# Setting the volume per atom of BaSnO3 (cubic perovskite) by varying the strain along [111] under uniaxial stress

We ask at which strain along [111] under uniaxial stress the volume per atom of BaSnO3 (cubic perovskite) reaches 14.144 Å³, within 0.007 Å³. We answer this with PBEsol calculations in Quantum ESPRESSO 7.5. Calculations are available only at -1, -0.5, 0, +0.5 and +1 %.

At 0 %, the first calculation yields 14.068 Å³.

The result to date is too low. The next step follows from the fact that stretching a crystal usually gives it more volume. Setting +1 % gives 14.141 Å³. This agrees with the target within the tolerance, and the search ends.